**The shear modulus of crystals of space group P3m1 and the search for a match**

Which of 14 crystals of space group P3m1 comes to a shear modulus of 76.0 GPa, within 2.0 GPa, is found by calculating the candidates one after another with MACE-MPA-0+D3(BJ) in MACE.

For each of the candidates, the mean nearest-neighbour distance is known from previous calculations:

| candidate | mean nearest-neighbour distance (Å) |
|---|---|
| Ba2SrTi3O9 | 2.06 |
| GaIn5N6 | 2.11 |
| ScGaIn2As4 | 2.58 |
| Sn4Se3S5 | 2.61 |
| Si4SnC5 | 1.90 |
| PtSnS4 | 2.48 |
| Al8Te3Se3S2 | 2.49 |
| Zn3Hg3Te5Se | 2.68 |
| Al4In4Te2Se3S3 | 2.56 |
| GaIn3S4 | 2.49 |
| GeSeS | 2.47 |
| Sn3Se4S2 | 2.66 |
| Zr2Hf3Se7S3 | 2.63 |
| InAlN2 | 1.95 |

Earlier results for crystals of space group P3m1 show that those with a larger mean nearest-neighbour distance mostly have a lower shear modulus. This trend guides the choice among the candidates.

For GaIn5N6, tried first, the shear modulus is 54.2 GPa. Too low, so we move to a smaller mean nearest-neighbour distance. The choice is Si4SnC5, whose mean nearest-neighbour distance is 1.90 Å, and its result is 124.4 GPa. A linear estimate from the two latest results suggests a mean nearest-neighbour distance of roughly 2.04 Å. Among those not yet tried, Ba2SrTi3O9 is nearest, with 2.06 Å. Its result is 67.2 GPa. A straight line through the last two results puts the target at a mean nearest-neighbour distance of about 2.04 Å. Of the candidates left, InAlN2 comes nearest (1.95 Å), and it gives 76.1 GPa. That result lies within the tolerance, which makes this crystal the one being sought. The search ends after four runs.